The task is to find which of 15 crystals that contain antimony comes to a band gap of 2.077 eV, allowing 0.080 eV. The candidates are calculated with PBEsol in CP2K, one at a time. From previous calculations, the formation energy is known for all of the candidates. These values are collected in the table.

```
candidate             formation energy (eV/atom)
Ni2SbBr (P-6m2)                          -0.0057
GeSb2S4 (I-4m2)                          -0.1936
Li2TaSbO6 (R-3)                          -2.2095
CsSb (P2_1/c)                            -0.4525
BiSbAsPO10 (P1)                          -1.2031
TaSbSe5 (I4mm)                            0.1419
Ga6SbAsP4 (Pm)                           -0.2828
NaSb (P4/mmm)                            -0.3133
VFeSb (half-Heusler)                     -0.1292
Ga7Sb3AsP3 (R3)                          -0.2285
CaOs4Sb12 (Im-3)                          0.0030
GeBiSbTe4 (I-4m2)                        -0.0098
LiSbS2 (R3m)                             -0.5524
Ga4BSb3As2 (R3m)                         -0.0002
Zn2Si2Sb3As (C2)                          0.0395
```

For crystals that contain antimony, previous calculations suggest that a higher formation energy usually goes together with a smaller value of the band gap. The search made use of this trend.

Ga4BSb3As2 is calculated first, with a result of 0.000 eV.

The result lies below the target, so BiSbAsPO10 is tried next, as its formation energy is lower (-1.2031 eV/atom). It gives 1.083 eV.

This is too low, so the next candidate has a lower formation energy: Li2TaSbO6, with -2.2095 eV/atom. It gives 3.066 eV.

Taking the results so far together with the rule that guided the search, the crystal we were looking for should have a formation energy between -2.2095 eV/atom and -1.2031 eV/atom. None of the remaining candidates falls in that range, so the search ends here without a match. The closest result was that of Li2TaSbO6, at 3.066 eV.